# On the pressure required for a given band gap of GeSn3O4 (Cm)

The question considered here is which pressure gives GeSn3O4 (Cm) a band gap of 2.526 eV, to within 0.010 eV. It is answered with B3LYP calculations carried out in the unnamed code. The structures used here are those obtained from a previous relaxation with rVV10. The set of settings at which calculations were possible is limited to 0, 1, 2 and 3 GPa.

The starting point is 0 GPa, for which the calculation returns 2.700 eV. A value that is too high at an extreme setting leaves only one direction open. Accordingly, 1 GPa was examined next, and it gave 2.605 eV.

The last two results, joined by a straight line, indicate a setting of about 1.8 GPa. The next run uses the closest available value, 2 GPa, and gives 2.525 eV. This value meets the target of 2.526 eV within the tolerance, so no further runs are required.